### Which of the crystals that contain antimony has the wanted band gap

We search among 13 crystals that contain antimony for one with a band gap of 0.45 eV within 0.03 eV, computing one candidate after the other with HSE06 in the unnamed plane-wave code. We take the crystal structures from an earlier relaxation with r2SCAN.

The candidates and their known mean atomic masses:

| candidate | structure | mean atomic mass (u) |
|---|---|---|
| AuSnSb | Pmn2_1 | 145.81 |
| Al3GaInSb5 | R3m | 87.43 |
| AlGa2InSb4 | R3m | 96.04 |
| Ga4SbAs2P | R3m | 72.68 |
| AlIn2Sb2N | P3m1 | 85.69 |
| Ga5SbAsP3 | R3m | 63.82 |
| In5SbAsP3 | R3m | 86.37 |
| GaIn4Sb2P3 | Imm2 | 86.54 |
| B5SbAsP3 | R3m | 34.37 |
| InSb | zinc blende | 118.29 |
| AlSb | zinc blende | 74.37 |
| TaSiSb | P4/nmm | 110.27 |
| Al5SbAsP3 | R3m | 42.45 |

For crystals that contain antimony, earlier results link a higher mean atomic mass mostly to a smaller band gap. We pick candidates with this in mind.

We start with B5SbAsP3, which gives 0.74 eV. That is too high, so we take a crystal with a higher mean atomic mass: Al5SbAsP3, with 42.45 u. It gives 0.72 eV. Since the value is too high, we choose Ga5SbAsP3, with a higher mean atomic mass of 63.82 u, and obtain 0.58 eV. Fitting a straight line to the last two results places the target at a mean atomic mass of about 83.66 u. AlIn2Sb2N, at 85.69 u, is the closest of those left, and its result is 0.00 eV. A linear estimate from the last two results suggests a mean atomic mass of roughly 68.72 u. The closest remaining candidate is Ga4SbAs2P (72.68 u), which yields 0.45 eV. The result satisfies the target 0.45 eV, so the search ends here. It takes five runs.